For HfN (rock salt), we look for the share of N replaced by C at which the volume per atom equals 12.496 Å³ to within 0.040 Å³. Each run uses PET-MAD-S 1.6 in UPET 0.3.1. Runs are possible only at 0, 25, 50, 75 and 100 %, so the answer is limited to these settings.

At 75 %, the first result is 12.262 Å³. The first value is too low, and one point gives no direction. The run at 25 % returns 11.850 Å³. Since the last step moved away from the target, we try 100 % on the other side. The result is 12.500 Å³. This is within the tolerance, so the search stops here. The runs suggest that exactly 12.496 Å³ corresponds to about 99.6 %.